We search for the pressure that brings the mean nearest-neighbour distance of Ni7PtSi8 (Cm) to 2.292 Å, within 0.001 Å, using MACE-MPA-0 calculations in MACE 0.3.16. Calculations are available only at 0, 2.5, 5 and 7.5 GPa.

The first run, at 0 GPa, gives 2.301 Å. As the value is too high and pressure usually brings the atoms closer together, the next run uses 5 GPa. The result is 2.284 Å. A linear estimate from the last two runs gives about 2.6 GPa. The closest setting available is 2.5 GPa, which yields 2.292 Å. The result is within tolerance, which ends the search after three runs.